Objective: the pressure at which AlAgSe2 (I-42d) has a mean nearest-neighbour distance of 2.4512 Å, to within 0.0010 Å. Method: r2SCAN as implemented in the unnamed plane-wave code. Calculations are available only at the following settings: 0, 0.5, 1, 1.5 and 2 GPa.

The first setting, 0.5 GPa, yields 2.4577 Å. It is known that pressure usually brings the atoms closer together. As the value so far is too high, the search moves to 1.5 GPa, which gives 2.4460 Å. Taking the last two results as linear gives about 1.06 GPa for the target. The nearest available setting is 1 GPa, with 2.4518 Å. This meets the target of 2.4512 Å within tolerance, and the search stops.